This search concerns 11 crystals that contain cadmium, of which one with a minimum direct gap within 0.04 eV of 1.81 eV is to be found. Each candidate is evaluated separately in VASP with AM05.

Values of volume per atom from earlier calculations are given for all candidates in the following table.

| candidate | structure | volume per atom (Å³) |
|---|---|---|
| Ga2CdO4 | I-4 | 14.5 |
| CdTe | zinc blende | 34.7 |
| Cd2TeSe | P3m1 | 31.6 |
| CdPbS2 | R-3m | 22.7 |
| In2CdS4 | spinel | 23.0 |
| CdS | rock salt | 19.9 |
| CdZnS2 | R3m | 22.1 |
| CsYCdN2 | P-4m2 | 24.3 |
| Zn3CdTe2S2 | Cmm2 | 25.0 |
| CdS | wurtzite | 25.1 |
| Cd4Se3S | Cm | 27.7 |

The choice of candidates is guided by earlier results for crystals that contain cadmium, in which a larger volume per atom mostly goes with a smaller minimum direct gap.

CdPbS2 was calculated first and yielded 1.11 eV. To bring the value up, the next pick had a smaller volume per atom. It was Ga2CdO4, whose volume per atom was 14.5 Å³, and the result was 1.88 eV. To bring the value down, the search moved to a larger volume per atom: CdS (rock salt), with 19.9 Å³, gave 1.80 eV. This is within the tolerance of the target, so this crystal is the one sought, and the search was ended after three runs.